In this example we search for a value of the biaxial strain in the (010) plane. At that value, the effective hole mass of NaZrTiBiO6 (Cm) should be 1.231 mₑ, give or take 0.030 mₑ. We use GLLB-SC in GPAW for every run. The structures used here were not relaxed with the same method. They were relaxed beforehand with PBE. Only the following settings can be chosen for a run: 0, +0.8, +1.6 and +2.4 %.

Our starting point is 0 %. There the calculation gives 1.772 mₑ. The first run sat at one end of the range of settings, and its result came out too high. That leaves settings on one side only. The next run, at +0.8 %, gives 1.604 mₑ. Draw a straight line through the last two runs. It reaches the target at about +2.58 %. The nearest available setting is +2.4 %, which gives 1.229 mₑ. The result at +2.4 % is 1.229 mₑ. That lies within the tolerance. The search ends here.